# Tuning the volume per atom of Sb2S3 (Pnma) by strain along [010] under uniaxial stress

To find the strain along [010] under uniaxial stress at which Sb2S3 (Pnma) had a volume per atom of 23.42 Å³, within 0.01 Å³, a series of PBE+D3(BJ) calculations was run in the unnamed code. Runs were possible at -1.5, -0.75, 0, +0.75 and +1.5 % and at no intermediate or further settings.

At 0 %, the first run gave 23.49 Å³.

Because stretching a crystal usually gives it more volume, and the value obtained so far was too high, the appropriate next setting was -0.75 %. It gave 23.43 Å³. The search was therefore finished, having reached 23.42 Å³ within the tolerance.